Goal: which of 14 crystals of two elements has a transverse speed of sound of 1.7 km/s, within 0.1 km/s? Transverse speed of sound calculated one candidate at a time, with r2SCAN in the unnamed plane-wave code.

Each candidate's mean atomic mass is already available. Here it is.

```
candidate,mean atomic mass (u)
Ti3Ag (Cu3Au type),62.9
TaPd (R-3m),143.7
ScS (rock salt),38.5
MgB2 (P6/mmm),15.3
Ga2Au (CdI2 type),112.1
Rh2O3 (R-3c),50.8
GeSn (P2_1),95.7
CuBr (zinc blende),71.7
AuPt (P4/mmm),196.0
TaIr5 (C2/m),190.3
Nb3Ni (Pm-3n),84.4
Mg3Bi2 (P-3m1),98.2
AlAg (R-3m),67.4
SnC (zinc blende),65.4
```

We pick using a trend seen before in crystals of two elements. Those with a higher mean atomic mass mostly have a lower transverse speed of sound. The trend is not assumed beyond crystals of two elements.

First calculation, GeSn: 2.4 km/s. The value is too high. With a higher mean atomic mass of 112.1 u, Ga2Au is next and gives 1.4 km/s. Linear estimate for mean atomic mass: 107.2 u. Mg3Bi2 is closest among those left, with 98.2 u. Value 1.7 km/s. This is the crystal we were looking for. The search ends.